Screening crystals of space group Pm-3m for a target linear thermal expansion coefficient at 300 K

This search goes through 11 crystals of space group Pm-3m one at a time, calculating the linear thermal expansion coefficient at 300 K with PBEsol in Quantum ESPRESSO, until one reaches 39.1 ×10⁻⁶/K within 1.0 ×10⁻⁶/K.

The shear modulus of each candidate is known from earlier calculations:

```
candidate,shear modulus (GPa)
Sc3HfN4,183.79
Sc3AlO,71.66
Rb4IBr3,6.40
Sc4AsP3,64.17
CsRb3Br4,6.51
Ca3SbN,53.39
Sr3SnO,39.18
CaB6,83.46
HgPb3F8,21.78
ZrTi3N4,185.75
Sc3GaO,75.39
```

The choice is steered by earlier results for crystals of space group Pm-3m, in which shear modulus and linear thermal expansion coefficient at 300 K mostly move in opposite directions, a higher shear modulus going with a smaller linear thermal expansion coefficient at 300 K. We begin with Sc3AlO. Its linear thermal expansion coefficient at 300 K is calculated as 10.0 ×10⁻⁶/K. Too low. Moving to a lower shear modulus, we try CsRb3Br4 (6.51 GPa), which gives 40.8 ×10⁻⁶/K. Too high. Moving to a higher shear modulus, we try HgPb3F8 (21.78 GPa), which gives 27.4 ×10⁻⁶/K. Left the search there after three runs. On present results and the search rule, the wanted shear modulus lies between 6.51 GPa and 21.78 GPa, but no candidate left untried comes within those bounds. The nearest miss was CsRb3Br4 at 40.8 ×10⁻⁶/K.